We want the biaxial strain in the (001) plane at which ZnCd2S3 (C2) has a density of 4.64 g/cm³. A deviation of up to 0.01 g/cm³ is acceptable. The calculations use PBEsol in GPAW 26.7.0. Only the settings -1, 0, +1 and +2 % are available for the calculations.

We begin at 0 %. The result is 4.72 g/cm³. The value so far is too high. We know that stretching a crystal usually lowers its density. This tells us which side to search. The next setting is +2 %, and it gives 4.65 g/cm³. That is close enough to 4.64 g/cm³. No further run is needed.